Calculations with PBE in CP2K 2026.2 were used to locate the strain along [11-20] under uniaxial stress at which the Fermi velocity of HfTiCN (R3m) came to 6.449 ×10⁵ m/s, within 0.005 ×10⁵ m/s. Only the settings -1, -0.5, 0, +0.5 and +1 % were available for the calculations.

The starting point was +0.5 %, with a result of 6.416 ×10⁵ m/s. As the value lay below the target and its dependence on the setting was not yet known, a second point at −0.5 % was calculated. It gave 6.465 ×10⁵ m/s. A linear estimate from the last two runs placed the target near −0.17 %. The run at 0 %, the closest available setting, yielded 6.446 ×10⁵ m/s. The target of 6.449 ×10⁵ m/s was thus met within the tolerance, and no further runs were made.